Band gap of SnO (Cmc2_1) versus pressure: search for a target value

The aim is to find the pressure at which the band gap of SnO (Cmc2_1) reaches 1.033 eV, within 0.020 eV. Calculations with PBE+D3(BJ) in GPAW are used. Calculations are available only at 0, 1.5, 3 and 6 GPa.

The first run, at 0 GPa, gives 1.173 eV.

With the value of the first run too high at the extreme setting, the search can proceed in one direction only. It continues with 1.5 GPa, giving 1.042 eV. This satisfies the target within tolerance, and the search ends.